There are 16 crystals of space group Pa-3 to choose from. The target is a formation energy of −3.5166 eV/atom, with a tolerance of 0.0900 eV/atom. The candidates are calculated one after another with SevenNet-l3i5 in SevenNet. Earlier calculations give the volume per atom for every candidate. We collect them in the following table.

```
candidate  volume per atom (Å³)
TaO2                     10.960
MoP2                     17.628
MgF2                     10.481
PtP2                     15.880
RuSe2                    18.062
MnS2                     13.969
PdSe2                    20.523
RuTe2                    22.531
CuS2                     16.301
PtSb2                    23.428
PtBi2                    26.517
SnSe2O6                  16.705
PtAs2                    18.588
RuS2                     15.065
NiAs2                    16.155
SnS2O6                   15.434
```

Among crystals of space group Pa-3, a larger volume per atom mostly goes with a higher formation energy. This is known from earlier results. It helps us choose the next candidate.

1. The first candidate is PtBi2. Its formation energy comes out as −0.2460 eV/atom.
2. This is too high. The next choice is MgF2, which has a smaller volume per atom of 10.481 Å³. Its result is −3.5065 eV/atom.

This crystal meets the target. No further candidates need to be checked.